**Which of the crystals of space group Imm2 has the desired shear modulus?**

To find a shear modulus of 37.59 GPa, within 1.00 GPa, among 11 crystals of space group Imm2, I ran PET-OMat-S+D3(BJ) calculations in UPET for one candidate after another. The table below gives the mean nearest-neighbour distance of the candidates, taken from earlier calculations.

```
candidate   mean nearest-neighbour distance (Å)
Al5AsP4                                   2.368
Ge3Sn3N8                                  2.002
Zr3Si3N8                                  1.813
In5AsP4                                   2.559
W2TeSe3                                   2.568
AgSi2P3                                   2.261
Hf3Si3N8                                  1.813
Cd4HgSe5                                  2.654
Zn5Te2SeS2                                2.458
Ga3In2AsP4                                2.434
Al2InSbP2                                 2.442
```

The choice of the next candidate is guided by earlier results for crystals of space group Imm2, in which a larger mean nearest-neighbour distance mostly coincided with a lower shear modulus.

For the first candidate, Zn5Te2SeS2, the shear modulus comes out as 26.43 GPa. Too low, so Al5AsP4 was next, as its mean nearest-neighbour distance of 2.368 Å is smaller. The result was 44.83 GPa. Draw a straight line through the last two points. It reaches the target at a mean nearest-neighbour distance of roughly 2.403 Å. Ga3In2AsP4, at 2.434 Å, is the closest match left. It gives 37.75 GPa. This crystal is accordingly the one that was being looked for, and no further candidates need to be examined.